Calculations with PBEsol+D3(BJ) in SIESTA, made for one candidate at a time, are to find which of 12 crystals of space group Pm has a lattice parameter b of 3.898 Å, within 0.060 Å. The search can draw on the mean atomic mass of each candidate, already known and given in the table below.

| candidate | mean atomic mass (u) |
|---|---|
| Ga4Sb2AsP | 78.54 |
| SbAs3 | 86.63 |
| In4Sb2AsP | 101.09 |
| Si5SnN8 | 26.51 |
| In4TeSe2S | 97.11 |
| Al4Sb2AsP | 57.17 |
| GaIn5Sb3AsP2 | 95.50 |
| Mg5CdTe6 | 83.29 |
| Ga2In2TeSe3 | 91.70 |
| SiSn5N8 | 52.41 |
| Si2GeSnO8 | 31.29 |
| MgCd2Te3 | 105.32 |

Since earlier results for crystals of space group Pm mostly pair a higher mean atomic mass with a larger lattice parameter b, the candidates are chosen accordingly.

In4TeSe2S is taken first, with a result of 4.038 Å. The result is too high. The next candidate therefore has a lower mean atomic mass: Ga2In2TeSe3, at 91.70 u, which gives 3.930 Å. With this result the search is complete after two runs, and this crystal is the one sought.